## Al4NiRhRu2 (R-3m): strain along [0001] under uniaxial stress required for a target mean nearest-neighbour distance

The question is at which strain along [0001] under uniaxial stress the mean nearest-neighbour distance of Al4NiRhRu2 (R-3m) reaches 2.4869 Å, within 0.0050 Å. Calculations with PET-OMat-S in UPET answer it. Calculations are available only at -3, -2, -1 and 0 %.

A first calculation at 0 % gives 2.5469 Å. The value so far is too high. Since stretching a crystal usually moves its atoms apart, the next setting is −1 %, which gives 2.5226 Å. By a linear estimate from the last two runs, the target lies at about −2.5 %. The nearest setting, −2 %, yields 2.4979 Å. Since the last step fell short in the right direction, the next run goes on to −3 % and gives 2.4729 Å. The search ends without a match. The settings −3 % and −2 % are neighbours whose results bracket the target of 2.4869 Å, though both miss the tolerance. The closest result is that of −2 %, at 2.4979 Å, and a linear estimate puts the target at about −2.4 %.